This search finds the pressure that gives Zn5Se2S3 (R3m) a minimum direct gap of 1.61 eV, within 0.01 eV. Each run is a PBEsol calculation in the unnamed code. Only the settings 0, 1, 2 and 3 GPa can be computed.

At 0 GPa, the first run yields 1.47 eV. Since the first run sat at the edge of the available settings and fell short of the target, the search can move in one direction only. 2 GPa comes next and yields 1.57 eV. Drawing a straight line through the last two points puts the target near 2.8 GPa. At 3 GPa, the nearest available setting, the value is 1.61 eV. That result meets the target of 1.61 eV within the tolerance. The search stops after three runs.